Searching crystals with the wurtzite structure for a target minimum direct gap

Using r2SCAN+SOC in the unnamed plane-wave code, we work through 8 crystals with the wurtzite structure, one at a time, in search of a minimum direct gap of 1.024 eV within 0.200 eV. The table below collects the mean nearest-neighbour distance of every candidate from earlier calculations.

```
candidate,mean nearest-neighbour distance (Å)
LaN,2.4438
CdTe,2.8393
CdS,2.5434
BN,1.5607
GeC,1.9743
GaN,1.9455
AlN,1.8880
AcN,2.5358
```

For crystals with the wurtzite structure, earlier results link a larger mean nearest-neighbour distance to a mostly smaller minimum direct gap, and the search relies on this link.

The first candidate is CdS, and its minimum direct gap comes out as 1.621 eV. We continue with CdTe, whose mean nearest-neighbour distance is larger at 2.8393 Å, because the last result is too high. This yields 0.950 eV. With this value within the tolerance, the search has found its crystal after two runs.